Biaxial strain in the (0001) plane and the strain normal to the plane of HfPd2Te4Se2 (P3m1)

The search described here concerns the biaxial strain in the (0001) plane at which the strain normal to the plane of HfPd2Te4Se2 (P3m1) attains 1.67 %, allowing a deviation of 0.20 %. It relies on calculations with PBE+D3(BJ), run in GPAW. Calculations can be performed only at the following settings: -1.6, -0.8, +0.8 and +1.6 %.

The starting point is −0.8 %, which gives 0.75 %.

It is known that a crystal that is stretched in a plane usually gets thinner across it. As the value at this stage is too low, the search proceeds to −1.6 %, which gives 1.55 %. This agrees with the target within the tolerance, so no further calculation is required.